### Determination of the pressure at which AgAuBr2 (P3m1) attains a given lattice parameter c

Calculations with PBE+D3(BJ) in VASP are used to determine the pressure at which the lattice parameter c of AgAuBr2 (P3m1) equals 13.4928 Å, within 0.0100 Å. Calculations can be carried out at the following settings only: 0, 0.5, 1, 1.5 and 2 GPa.

The search is begun at 0.5 GPa, where 13.6303 Å is found. The next setting is fixed by the observation that pressure usually shortens the lattice parameters. As the present value is too high, the run is made at 1 GPa. It gives 13.5444 Å.

The linear estimate from the last two runs is about 1.30 GPa. Since 1.5 GPa is the nearest available setting, it is chosen, and it gives 13.4988 Å. The target of 13.4928 Å is thus met within the tolerance, and the search is complete after three runs.

All runs described above are listed below in the order in which they were carried out.

```json
[
  {"pressure (GPa)": 0.5, "c (Å)": 13.6303},
  {"pressure (GPa)": 1, "c (Å)": 13.5444},
  {"pressure (GPa)": 1.5, "c (Å)": 13.4988}
]
```